# Screening crystals that contain oxygen by volume per atom

Which of 16 crystals that contain oxygen has a volume per atom of 13.11 Å³, within 0.80 Å³? The volume per atom is calculated one candidate at a time with MACE-MPA-0 in MACE.

Known values of the mean atomic mass for all candidates:

| candidate | structure | mean atomic mass (u) |
|---|---|---|
| Lu2Si2O7 | Fd-3m | 47.10 |
| ZnCd2CuO4 | P3m1 | 52.22 |
| TiNbO4 | P4/mmm | 34.13 |
| Ba2TaPbO6 | P4/mmm | 75.88 |
| YHO2 | Pmn2_1 | 30.48 |
| Ca8Bi4SO | Cmmm | 86.04 |
| SrFe2P4O14 | P-1 | 26.06 |
| Na6Te5O | P31m | 65.99 |
| NaSr2ClO6 | Fm-3m | 32.97 |
| NaLiIr2O4 | P2/m | 59.80 |
| MgCuPb2O4 | P4/mmm | 70.78 |
| Ba2NbAlO6 | Fm-3m | 49.05 |
| Ba2NbBiO6 | Pmm2 | 67.25 |
| Ba2TaIrO6 | P4/mmm | 74.38 |
| KZr2AlO6 | Fm-3m | 34.45 |
| Mg2ZnO3 | Immm | 27.00 |

The choice is guided by earlier results for crystals that contain oxygen. In these, the volume per atom is mostly larger where the mean atomic mass is higher. First candidate: Ba2NbBiO6. Result: 18.23 Å³. To bring the value down, a crystal with a lower mean atomic mass is chosen. This is Ba2NbAlO6 (49.05 u), which gives 13.05 Å³. This crystal is the one that was looked for.